From a pool of 11 crystals of space group P3m1 that contain nitrogen, one candidate at a time is calculated with G0W0@LDA in ABINIT 10.8.3, with the goal of finding a minimum direct gap of 4.406 eV to within 0.100 eV. Structural relaxation was carried out beforehand at the PBEsol level. The mean atomic mass, already known for every candidate, is listed below.

| candidate | mean atomic mass (u) |
|---|---|
| ScAlN2 | 25 |
| YGaN2 | 47 |
| ScAlInN3 | 38 |
| ScAl2N3 | 23 |
| ScInN2 | 47 |
| YAlGaN3 | 38 |
| ScGaN2 | 36 |
| AlGa2N3 | 35 |
| ScGaInN3 | 45 |
| AlGaInN3 | 42 |
| AlBN2 | 16 |

For crystals of space group P3m1 that contain nitrogen, earlier data suggest that the minimum direct gap is mostly smaller where the mean atomic mass is higher, which is used to direct the search. The initial calculation, for YGaN2, returns a minimum direct gap of 2.025 eV. The result is below the target, so ScAlN2, with a lower mean atomic mass of 25 u, is calculated next and gives 4.518 eV. As this exceeds the target, a crystal with a higher mean atomic mass is chosen next: AlGa2N3, with 35 u, which gives 3.681 eV. On the basis of the results obtained and the rule guiding the search, the sought crystal is expected to have a mean atomic mass between 25 u and 35 u. None of the remaining untested candidates falls within this interval, and the search therefore ends without a match after three runs. The closest result was obtained for ScAlN2, at 4.518 eV.